This brief records a search for the share of Cd replaced by Zn that brings the lattice parameter a of CdSe (wurtzite) to 4.287 Å, to within 0.002 Å, using PBEsol as implemented in the unnamed plane-wave code. Only the settings 0, 4.17, 6.25 and 12.5 % are accessible to the calculations.

A first calculation is made at 6.25 %, with the result 4.280 Å. This is too low. As a single run does not show which direction to take, a second run is made at 12.5 %. It gives 4.259 Å.

From the last two runs, a linear estimate puts the target at approximately 4.2 %. The nearest setting that can be used is 4.17 %, which gives 4.287 Å. With this result inside the tolerance, the search stops.